The task is to determine the strain along [0001] under uniaxial stress that brings the transverse strain of CuAg (R-3m) to 0.209 % ± 0.040 %, by calculations with r2SCAN in VASP. Only the settings -1.5, -0.75, +0.75 and +1.5 % can be computed.

A first calculation at -1.5 % yields 0.465 %. It is established that a crystal that is stretched in one direction usually shrinks across it. With the value so far too high, the search continues at -0.75 %. The result is 0.225 %. The target was 0.209 %. This result is within the tolerance, so no further run is needed.